Which of the crystals that contain arsenic has the wanted elastic constant C11

Here the candidates are 10 crystals that contain arsenic, and the target is an elastic constant C11 of 52 GPa within 10 GPa. We compute it with PET-OMAD-S in UPET 0.3.1 for one crystal at a time.

Before starting, it helps to collect what earlier calculations tell us about the mean nearest-neighbour distance of each candidate:

```
candidate,structure,mean nearest-neighbour distance (Å)
MgSiAs2,I-42d,2.4245
Ga4InSb3As2,R3m,2.5691
TaAs,rock salt,2.6076
In2SbAs,P3m1,2.6891
BaSrAsI,R3m,3.2189
IrAsSe,P2_13,2.4563
B5As2PN2,R3m,1.7547
Ga2In5As6N,R3m,2.4657
Ga3AsPN,P3m1,2.1786
VInHg2As4,I-4,2.4565
```

Previous results for crystals that contain arsenic indicate that the elastic constant C11 is mostly lower when the mean nearest-neighbour distance is larger. That helps us choose among the candidates.

The first candidate is B5As2PN2, and its elastic constant C11 comes out as 264 GPa. The value exceeds the target, so VInHg2As4, with a larger mean nearest-neighbour distance of 2.4565 Å, comes next and gives 72 GPa. Fitting a straight line to the last two results points to a mean nearest-neighbour distance of about 2.5296 Å. The nearest candidate left is Ga4InSb3As2 with 2.5691 Å, and we find 86 GPa. The value for Ga4InSb3As2 departs from the target, contrary to the guide. The mean nearest-neighbour distance is evidently not the only thing that matters, so we keep searching. Since the value was above the target, In2SbAs was tried next, with a larger mean nearest-neighbour distance of 2.6891 Å. The result was 71 GPa. That is too high, so the next candidate has a larger mean nearest-neighbour distance: BaSrAsI, with 3.2189 Å. It gives 48 GPa. We have found the crystal we were looking for, after five runs.